Using PBE in VASP 6.6.1, we calculate the density of Pd4SiGe3 (I4mm) at several settings of the share of Pd replaced by Pt, looking for the one that gives 8.980 g/cm³ within 0.200 g/cm³. Runs are available at 0, 25, 50, 75 and 100 % and at no other settings.

Starting at 25 %, the calculation returns 9.983 g/cm³. The value is above the target, but a single run does not show the direction. A second run at 75 % gives 12.188 g/cm³. A linear estimate from the last two runs points to about 2 %. The nearest setting available is 0 %, and there the result is 8.859 g/cm³. We are now close enough to the target of 8.980 g/cm³, and the search is complete after three runs.